# Adjusting the Fermi velocity of ZnPt (P4/mmm) by varying the pressure

For ZnPt (P4/mmm), the pressure is to be found at which the Fermi velocity comes to 11.59 ×10⁵ m/s ± 0.03 ×10⁵ m/s. Each setting is calculated with PBE in GPAW. Within this protocol, a run can be made at each of 0, 3, 6, 9 and 12 GPa, and at no setting outside this list.

We begin at 0 GPa, which yields 11.30 ×10⁵ m/s.
The starting setting was the most extreme one available, and the value it produced was too low. It follows that the answer must lie among the settings on one side only. The next step therefore takes 6 GPa, with the result 11.57 ×10⁵ m/s.
This value satisfies the tolerance, so the protocol stops at this point.